To find a density of states near the Fermi level of 0.25 states/eV per atom, within 0.02 states/eV per atom, among 12 crystals that contain cobalt, we calculate the density of states near the Fermi level of single candidates in turn, with r2SCAN in the unnamed plane-wave code. The crystal structures used here had been relaxed beforehand with PBE. Before any calculation, we already know the mean atomic mass of each candidate, as listed below.

```
candidate	structure	mean atomic mass (u)
Co3Mo	P6_3/mmc	68.19
CoNiRuGe6	P3m1	72.72
Co3Ni2Cu2	I4mm	60.18
CoNiGe2	Pmm2	65.72
BaLaCo2O6	P4/mmm	49.01
Fe3CoNiPt	Amm2	80.04
Al2CoRh	P4/mmm	53.95
Cr3Co3Ge2	P-6m2	59.76
CoNi3Si4	R3	43.42
La2TiCoO6	Fm-3m	48.06
Co2NiSi6	P-3m1	38.34
MnFeCo2Ni4	Pmm2	57.93
```

For crystals that contain cobalt, earlier results suggest that mean atomic mass and density of states near the Fermi level mostly rise together. A candidate with a higher mean atomic mass is therefore likely to have a higher density of states near the Fermi level, and we choose accordingly. Starting with BaLaCo2O6, we obtain 0.50 states/eV per atom. The value lies above the target. Moving to a lower mean atomic mass, we calculate Co2NiSi6, whose mean atomic mass is 38.34 u, and get 0.22 states/eV per atom. A linear estimate from the last two results points to a mean atomic mass of about 39.48 u. Of those left, CoNi3Si4 is nearest at 43.42 u. It gives 0.26 states/eV per atom. This value is within the tolerance, so this crystal is the one we wanted.